# Screening films that contain hafnium by density of states near the Fermi level

Target: density of states near the Fermi level of 0.9 states/eV per atom ± 0.1 states/eV per atom among 8 films that contain hafnium. Candidates are calculated one by one with r2SCAN in the unnamed code.

From earlier calculations, the mean nearest-neighbour distance of each candidate is known:

```
candidate,crystal structure,film,mean nearest-neighbour distance (Å)
Hf4Nb2Si3(100),–,"10 Å, Nb at the surface",2.6668
HfGaNi(10-10),P-62m,17.6 Å,2.5382
HfVN2(001),Pmmn,5.1 Å,2.0934
HfTa2Si6(001),C222,13.3 Å,2.5766
Hf2Si(100),–,"10 Å, Hf at the surface",2.6833
HfTi3B2C2(100),–,"9 Å, Hf at the surface",2.0188
Hf2Au(110),I4/mmm,11.3 Å,2.8786
Hf2AlN(10-10),P6_3/mmc,13.7 Å,2.3751
```

Earlier results for films that contain hafnium show that those with a larger mean nearest-neighbour distance mostly have a higher density of states near the Fermi level. This guides the choice of the next candidate.

Run 1, HfTi3B2C2(100): 0.4 states/eV per atom.

Too low, so a crystal with a larger mean nearest-neighbour distance is next: Hf2Si(100) (mean nearest-neighbour distance 2.6833 Å). It gives 0.6 states/eV per atom.

The result is too low. Moving to a larger mean nearest-neighbour distance, Hf2Au(110) at 2.8786 Å gives 0.9 states/eV per atom.

This crystal is the one that was looked for, and the search ends.